## Which of the crystals of space group Imm2 that contain carbon has the wanted estimated Vickers hardness

The task is to find which of 8 crystals of space group Imm2 that contain carbon has an estimated Vickers hardness of 6.35 GPa, to within 0.50 GPa. We work through the candidates one by one. The calculations use PET-OMat-S in UPET 0.3.1. The table below lists the bulk modulus of each candidate. These values come from earlier calculations.

| candidate | bulk modulus (GPa) |
|---|---|
| Si3C | 124.86 |
| Si5GeC4 | 163.47 |
| GeSn3C2 | 81.44 |
| Si9C | 97.05 |
| GeSn5C4 | 92.58 |
| Ge2Sn5C3 | 75.32 |
| SiC3 | 253.87 |
| SiGe8C | 69.75 |

Among crystals of space group Imm2 that contain carbon, a higher bulk modulus mostly goes with a higher estimated Vickers hardness. This is known from earlier results. It guided my choice.

1. The first candidate is GeSn3C2. Its estimated Vickers hardness comes out as 7.06 GPa.
2. The value is too high, so the next crystal needs a lower bulk modulus. We try Ge2Sn5C3 (75.32 GPa) and get 6.46 GPa.

This is within the tolerance. So this crystal is the one, found after two runs.